The task was to find, among 8 crystals that contain nitrogen, one whose Fermi velocity was 7.328 ×10⁵ m/s within 0.200 ×10⁵ m/s. Candidates were calculated one at a time with rSCAN in GPAW 26.7.0.

Values of mean nearest-neighbour distance for all candidates were already available from earlier calculations:

| candidate | structure | mean nearest-neighbour distance (Å) |
|---|---|---|
| VMoN2 | P-3m1 | 2.0893 |
| CrMoN2 | P-3m1 | 2.0604 |
| HfN | rock salt | 2.2612 |
| ZrN | rock salt | 2.2865 |
| WN | zinc blende | 2.0057 |
| TaN | rock salt | 2.1959 |
| WN | rock salt | 2.1626 |
| AlMoN2 | P-3m1 | 2.0538 |

The choice was guided by earlier results for crystals that contain nitrogen: a larger mean nearest-neighbour distance mostly went with a higher Fermi velocity.

The search began with VMoN2, at 4.935 ×10⁵ m/s. The result was below the target, so TaN came next, at a larger mean nearest-neighbour distance of 2.1959 Å. It gave 9.899 ×10⁵ m/s. A linear estimate from the last two results gave a mean nearest-neighbour distance of about 2.1407 Å. The closest remaining candidate was WN (rock salt) (2.1626 Å), which gave 8.326 ×10⁵ m/s. The search closed after three runs without a result. Judged by the values obtained and the rule guiding the search, the mean nearest-neighbour distance sought lay between 2.0893 Å and 2.1626 Å. None of the candidates not yet computed fell within those limits. The closest value was 8.326 ×10⁵ m/s, for WN (rock salt).